At what biaxial strain in the (11-20) plane does Zn3BeS4 (P3m1) reach an in-plane stress of 3.2 GPa, within 0.3 GPa? To find out, I run calculations with PBEsol in VASP 6.6.1. For reference, the settings that can be run are -2, -1, +1 and +2 %. Values in between cannot be computed directly.

I start at +1 %, which gives 1.5 GPa.

So far the result is too low. It is known that more stretching needs more tensile stress. That points to +2 % as the next setting, and it gives 3.0 GPa.

The target of 3.2 GPa is now met within the tolerance, so the search ends after two runs.